## Screening crystals of four elements for a target minimum direct gap

In this example we search 12 crystals of four elements for one with a minimum direct gap of 1.3 eV, within 0.2 eV. Each candidate's minimum direct gap is calculated in turn with r2SCAN0 in the unnamed code. These calculations start from crystal structures that had been relaxed with another method, namely r2SCAN. The table below lists the mean atomic mass of each candidate, which is already known.

| candidate | mean atomic mass (u) |
|---|---|
| B5SbAsP3 (R3m) | 34 |
| In5SbAsP3 (R3m) | 86 |
| Sc4AlGaN6 (C2/m) | 30 |
| CdAg2GeTe4 (I-42m) | 114 |
| Al2In2BiAs3 (Amm2) | 90 |
| Ba2HfTiO6 (P4/mmm) | 60 |
| AlInBP3 (Cm) | 41 |
| AlInBAs3 (Cm) | 63 |
| Ba2ZrTiO6 (P4/mmm) | 51 |
| CdAg2SiTe4 (I-42m) | 108 |
| RbCa2AsSe (I-4m2) | 64 |
| Ga5SbAsP3 (R3m) | 64 |

We can use earlier results for crystals of four elements here: those with a higher mean atomic mass mostly have a smaller minimum direct gap, so this guides the choice.

The search starts with CdAg2SiTe4, for which we obtain 1.9 eV. We are above the target, so we go to CdAg2GeTe4, whose mean atomic mass is higher at 114 u. This gives 1.3 eV. The result is near enough to 1.3 eV, and this crystal is the one we wanted.